# Search over thickness of a film with (101) faces for a target ionisation energy of Mg4SiGe (P4/mmm)

Runs with HSE03 in the unnamed plane-wave code were carried out on Mg4SiGe (P4/mmm) to find the thickness of a film with (101) faces that gives an ionisation energy of 3.36 eV, within 0.01 eV. All calculations were performed on structures previously relaxed with LDA. Only the settings 3.6, 7.2, 10.9 and 14.5 Å are available for the runs.

A first run was made at 3.6 Å, giving 3.61 eV. Since the first run, at an extreme setting, gave a value that was too high, the settings on one side only are left. The next run is made with 10.9 Å, giving 3.40 eV. The direction of the last step was correct, but it did not go far enough. At 14.5 Å, further on, 3.36 eV was obtained. The result lies within the tolerance of the target, and no further runs are made. In total, three runs were required.